The task: find the biaxial strain in the (001) plane at which Nb6BiSb (Pm-3) has a volume per atom of 18.13 Å³, to within 0.02 Å³. Each run is a PBEsol calculation in GPAW. Only the settings -1.5, -1, -0.5 and 0 % are available for runs.

We start at 0 % and get 18.26 Å³.

The value is too high. Since stretching a crystal usually gives it more volume, the next setting to try is -0.5 %, which gives 18.14 Å³.

That meets the target: -0.5 % gives 18.14 Å³, after two runs.